# A target elastic constant C33 sought across crystals that contain selenium

This record addresses the following question: which of 9 crystals that contain selenium has an elastic constant C33 of 118.17 GPa, within 9.00 GPa? The elastic constant C33 is calculated for one candidate at a time with PBE in CP2K 2026.2.

Each candidate's volume per atom has already been calculated. The values are given in the table below.

| candidate | structure | volume per atom (Å³) |
|---|---|---|
| Ca3Se2S | P-6m2 | 25.960 |
| TiWSeS | P3m1 | 15.715 |
| Hg4TeSeS2 | P3m1 | 30.629 |
| CdHg2Te2Se | P3m1 | 34.967 |
| TiMoSeS | P3m1 | 15.804 |
| Pb7Se3S4 | R-3m | 28.291 |
| Ge2TeSe | R-3m | 25.055 |
| ZrSeO | P4/nmm | 15.272 |
| ZnSe | wurtzite | 23.802 |

In earlier results for crystals that contain selenium, the elastic constant C33 was mostly lower when the volume per atom was larger. This tendency is used to select among the candidates.

1. The first calculation, for Pb7Se3S4, yields 76.73 GPa.
2. Too low, so the search moves to a smaller volume per atom. Ge2TeSe, with 25.055 Å³, gives 91.29 GPa.
3. Since the result is below target, ZnSe is chosen for its smaller volume per atom of 23.802 Å³. It gives 110.28 GPa.

This crystal is the one that was sought, and the search ends here.